Target: a band gap of 2.863 eV for MgTi2O5 (Cmcm), within 0.009 eV. Variable: biaxial strain in the (001) plane. Method: PBE in VASP 6.6.1. For this search, runs are limited to -2, -1, 0, +1 and +2 %.

A first calculation at 0 % gives 2.779 eV.
The value is too low. With a single run the direction is unknown, so a second run follows at −1 %, giving 2.843 eV.
The value approached the target but did not reach it. The next setting, −2 %, lies further on and gives 2.865 eV.
This is within the tolerance of the target, and the search stops after three runs.
Interpolated between the calculated points, exactly 2.863 eV lies at about −1.91 %.